## Steering ZrSi2N4 (Pm) towards a target density through the strain along [100] under uniaxial stress

Our target is a density of 3.943 g/cm³ for ZrSi2N4 (Pm), within 0.004 g/cm³, and the setting to vary is the strain along [100] under uniaxial stress. Each run is a PET-OMAD-S calculation in UPET. Any answer has to come from a short list, since runs are available at -2, -1, 0, +1 and +2 % and nowhere in between.

The opening run is made at -1 % and returns 4.009 g/cm³. Because stretching a crystal usually lowers its density, a value that is too high points towards +1 %. Running that setting yields 3.964 g/cm³. Drawing a straight line through the two most recent results puts the target near +1.9 %. We run at +2 %, the closest setting on offer, and get 3.941 g/cm³. The result is within the tolerance, so the search finishes after three runs.